### Search over biaxial strain in the (001) plane for a chosen mean nearest-neighbour distance of BaYCuAgO5 (P4mm)

For BaYCuAgO5 (P4mm), the biaxial strain in the (001) plane is varied until the mean nearest-neighbour distance reaches 2.1591 Å within 0.0008 Å. All runs use PET-OMat-S in UPET 0.3.1. The set of permitted settings is limited to -1, -0.5, 0, +0.5 and +1 %.

The initial run is made at +1 % and gives 2.1646 Å. The result is too high, and because stretching a crystal usually moves its atoms apart, the search moves to 0 %. This run gives 2.1586 Å. The target of 2.1591 Å is met within the tolerance after two runs. By interpolation, the setting for exactly 2.1591 Å is about +0.083 %.